# Finding the pressure that gives NbInS4 (R-3m) its target mean nearest-neighbour distance

At which pressure does the mean nearest-neighbour distance of NbInS4 (R-3m) hit 2.5199 Å, within 0.0070 Å? We find out by running PET-OMat-S calculations in UPET. The settings available for runs are 0, 5, 10 and 20 GPa, and only those.

Starting point: 0 GPa, which gives 2.5848 Å. So far the result is too high. We know that pressure usually brings the atoms closer together, so that points to 5 GPa as the next setting. It gives 2.5415 Å. We are heading the right way, just not far enough yet. At 10 GPa the result is 2.5076 Å. Bottom line: no available setting meets the tolerance. The results for neighbours 5 GPa and 10 GPa sit on either side of 2.5199 Å. The nearer one is 10 GPa, at 2.5076 Å, and a straight-line fit between the two reaches the target at about 8.2 GPa.